Calculations with r2SCAN in the unnamed code, done one candidate at a time, are used to find which of 8 crystals of space group Cmmm has a density of 6.947 g/cm³ within 0.090 g/cm³.

Known values of mean atomic mass for all candidates are listed below.

| candidate | mean atomic mass (u) |
|---|---|
| AlWSe2S2 | 72 |
| ZrInCdNi2 | 87 |
| LuAlB4 | 41 |
| Al3Cu | 36 |
| Si2GeSnO8 | 31 |
| ZrTi3C4 | 35 |
| SnPb3Se4 | 132 |
| ZrGe3O8 | 36 |

Among crystals of space group Cmmm, a higher mean atomic mass has mostly gone with a higher density in earlier results, and the search uses this to choose.

1. ZrGe3O8 comes first. Its density is 5.930 g/cm³.
2. The value is below the target. A candidate with a higher mean atomic mass, LuAlB4 at 41 u, gives 6.948 g/cm³.

The search ends here, since this crystal meets the target of 6.947 g/cm³.